At which thickness of a film with (110) faces does the density of states near the Fermi level of Mo (bcc) come to 0.97 states/eV per atom, to within 0.01 states/eV per atom? Calculations with revPBE in FLEUR are used to answer this. Relaxation of the crystal structures had been carried out beforehand with PBE. Calculations are available only at the following settings: 4.5, 8.9, 13.4 and 17.9 Å.

At 13.4 Å, the initial calculation yields 0.83 states/eV per atom. Being too low, this value calls for a second run, since the direction cannot be inferred from one point. At 17.9 Å the result is 0.78 states/eV per atom. The direction of the last step was wrong. A run on the opposite side, at 4.5 Å, gives 1.05 states/eV per atom. With the target enclosed by the runs at 4.5 Å and 13.4 Å, the following calculation is made at the intermediate setting 8.9 Å, giving 0.97 states/eV per atom. This is close enough to the target of 0.97 states/eV per atom to satisfy the tolerance. The search therefore ends, having required four runs.